### A search over the biaxial strain in the (0001) plane for a chosen maximum atomic spin moment of Fe2CoNi2 (R-3m)

The question here is which biaxial strain in the (0001) plane brings the maximum atomic spin moment of Fe2CoNi2 (R-3m) to 2.420 μB within 0.010 μB, and we address it with PBEsol in VASP 6.6.1. Runs were possible at -1.5, -0.75, 0, +0.75 and +1.5 % and at no other settings, which limits the question to these points.

Starting at -1.5 %, the calculation returns 2.252 μB.
With the first run at a limit of the range and its value too low, the search could move in one direction only. It turned next to 0 %, and the result was 2.388 μB.
Continuing in the same direction, a run at +0.75 % gives 2.417 μB, since the last step had not gone far enough.
This meets the target of 2.420 μB within the tolerance, and the search stops.